The goal is to find, among 8 crystals that contain cadmium, one with a band gap of 0.574 eV to within 0.100 eV. We compute the band gap candidate by candidate, using PBE in Quantum ESPRESSO.

Already known for each candidate is its mean atomic mass, shown below.

| candidate | structure | mean atomic mass (u) |
|---|---|---|
| CdNi6Hg2Pb3 | P-6m2 | 123.95 |
| Mg3CdF8 | Pm-3m | 28.11 |
| CdAu4 | R-3m | 180.06 |
| CdSiO3 | R-3c | 37.70 |
| RbCdHg3As3 | Pmm2 | 128.05 |
| Be4CdSe4S | Imm2 | 49.64 |
| CdCu2SiTe4 | I-42m | 97.25 |
| MgCd2HgSe4 | Amm2 | 95.70 |

So for crystals that contain cadmium, earlier results say the mean atomic mass and the band gap mostly move in opposite directions. A higher mean atomic mass tends to mean a smaller band gap, and we pick on that basis.

The first candidate is CdNi6Hg2Pb3, and it gives 0.000 eV.

Below the target. Next is CdCu2SiTe4, whose mean atomic mass is lower at 97.25 u, giving 0.258 eV.

A linear estimate from the last two results suggests a mean atomic mass of roughly 64.55 u. The nearest remaining candidate is Be4CdSe4S, with 49.64 u, and it gives 2.726 eV.

Taking a straight line through the last two results, the target lands at a mean atomic mass near 91.15 u, so we try MgCd2HgSe4, at 95.70 u, and get 0.287 eV.

So this is where the search ends up after four runs. From the results so far and the rule we used to steer it, the crystal we want should have a mean atomic mass between 49.64 u and 95.70 u, with 0.574 eV as the goal. None of the candidates we haven't tried yet falls inside that range. The closest result was for MgCd2HgSe4, at 0.287 eV.